Among 10 films with (11-20) faces, I looked for one with an electron affinity of 3.827 eV, within 0.100 eV, calculating one at a time with PBE in GPAW. I have listed the band gap for every candidate below, as known from earlier calculations.

```
candidate,crystal structure,film,band gap (eV)
MnCdS2(11-20),R3m,8.2 Å,0.6
NaHClF(11-20),R3m,10.2 Å,4.8
InN(11-20),wurtzite,9.0 Å,0.4
GaIn2As3(11-20),P3m1,8.5 Å,0.9
NaCuCl2(11-20),P3m1,4.1 Å,1.7
HgZnTe2(11-20),P3m1,6.8 Å,1.5
CuSi2P3(11-20),P3m1,3.7 Å,0.9
CdHg2S3(11-20),P3m1,8.5 Å,1.0
CaCd2As2(11-20),P-3m1,6.7 Å,0.2
CdSnTe3(11-20),R3m,8.7 Å,0.8
```

For films with (11-20) faces, previous results suggest that the band gap and the electron affinity mostly move in opposite directions. Candidates with a larger band gap should therefore have a smaller electron affinity, and I chose on that basis.

First up was CuSi2P3(11-20), with a result of 4.504 eV. The value was above the target. Going to a larger band gap meant HgZnTe2(11-20), at 1.5 eV, which gave 3.881 eV. This one fits, and the search ended after two runs.